The pressure needed for a set change in volume per atom of LaIr3 (R-3m)

At which pressure does the change in volume per atom of LaIr3 (R-3m) reach -3.40 %, within 0.20 %? Answered by LDA calculations in VASP 6.6.1. The settings are limited to 4, 8, 12 and 16 GPa.

Start at 12 GPa, giving -4.73 %. Too low. A second run at 8 GPa shows which way to go. It gives -3.30 %. The target of -3.40 % is met within tolerance, so the search stops here.